The question is at which biaxial strain in the (001) plane the mean nearest-neighbour distance of LaAsTe (Pnma) reaches 3.035 Å, within 0.002 Å. I answered it with r2SCAN calculations in VASP. At the moment the only settings I can compute are 0, +1.2, +2.4 and +3.6 %.

At 0 %, the first result is 3.008 Å. The current value is too low. The relevant fact here is that stretching a crystal usually moves its atoms apart. Following it, the next setting is +1.2 %. That run gives 3.022 Å.

From the last two runs, a linear estimate gives about +2.3 %. The closest available choice is +2.4 %. The result there is 3.035 Å. That is within the tolerance, so the search stops here.